Here the strain along [001] under uniaxial stress serves as the setting to be tuned. The goal is a uniaxial stress of 1.172 GPa for Li4TiO4 (Cmcm), within 0.100 GPa, as calculated with PBE in Quantum ESPRESSO. The calculations are available only at the following settings: -1, -0.5, +0.5 and +1 %.

At +0.5 %, the result is 0.609 GPa.

It is known that more stretching needs more tensile stress. With the current value too low, this fixes the side on which the next setting lies. The run at +1 % gave 1.200 GPa.

The target was 1.172 GPa, and this result lies within the tolerance. The search therefore ends.